### Which of the crystals of four elements has the wanted band gap

The question is which of 14 crystals of four elements has a band gap of 1.40 eV, within 0.20 eV. I calculate the band gap with WC in SIESTA 5.4.2, one candidate at a time. Before these calculations, HSE06 serves to relax the crystal structures.

Here is the known mean atomic mass of every candidate.

| candidate | structure | mean atomic mass (u) |
|---|---|---|
| LaYSi2O7 | C2/c | 36 |
| CdCu2GeSe4 | I-4 | 79 |
| Al4GaAsP4 | Cm | 38 |
| SrZrAl2O6 | R32 | 33 |
| Ga4CdSb4Se | R3m | 96 |
| LaYSi2O7 | C2/m | 36 |
| CdCu2GeS4 | P1 | 55 |
| ZnIn4As4S | R3m | 86 |
| CdCu2GeS4 | I-4 | 55 |
| BaZrAl2O6 | R32 | 38 |
| GaInAg2O4 | P2/m | 58 |
| AlGaTeS2 | Imm2 | 58 |
| Sc4ZnAs4S | R3m | 58 |
| BaTiAl2O6 | R32 | 34 |

I let earlier results for crystals of four elements guide the choice. In those, the band gap is mostly smaller where the mean atomic mass is higher.

The first candidate is SrZrAl2O6, with a band gap of 3.57 eV.

That is too high, so I take a crystal with a higher mean atomic mass next: GaInAg2O4, whose mean atomic mass is 58 u. It gives 0.32 eV.

That is too low, so I take a crystal with a lower mean atomic mass next: Al4GaAsP4, whose mean atomic mass is 38 u. It gives 1.35 eV.

This lies within the tolerance, so the search ends with this crystal after three runs.